We ask at which biaxial strain in the (001) plane the minimum direct gap of MgSn5O6 (P4mm) reaches 1.687 eV, within 0.004 eV. We answer this with r2SCAN+D3(BJ) calculations in VASP. Calculations are available only at -1.5, -0.75, 0, +0.75 and +1.5 %.

At 0 %, the first calculation yields 1.649 eV. The result lies below the target. A second run at -1.5 % is needed to find the direction. It yields 1.602 eV. Fitting a straight line to the last two points gives roughly +1.21 %. The nearest setting we can use is +1.5 %. It returns 1.695 eV. The values at 0 % and +1.5 % lie on either side of the target. A run at +0.75 % in between yields 1.673 eV. No available setting meets the target. The neighbouring settings +0.75 % and +1.5 % bracket 1.687 eV, but both miss the tolerance. +1.5 % comes closest and gives 1.695 eV. A straight line between the two results crosses the target near +1.23 %.